We search for the pressure that brings the mean nearest-neighbour distance of PtSn (NiAs type) to 2.688 Å within 0.002 Å, using LDA in Quantum ESPRESSO 7.5. The available runs cover 0, 2, 4 and 6 GPa and no settings in between.

The search begins at 4 GPa, which gives 2.692 Å.

The current result is too high, and pressure usually brings the atoms closer together. The search therefore tries 6 GPa next and obtains 2.683 Å. The available settings do not include one that hits the target. Settings 4 GPa and 6 GPa are adjacent and their results enclose 2.688 Å, but both miss the tolerance. Setting 4 GPa gives the closer value, 2.692 Å. A straight line through the two results crosses the target at about 4.9 GPa.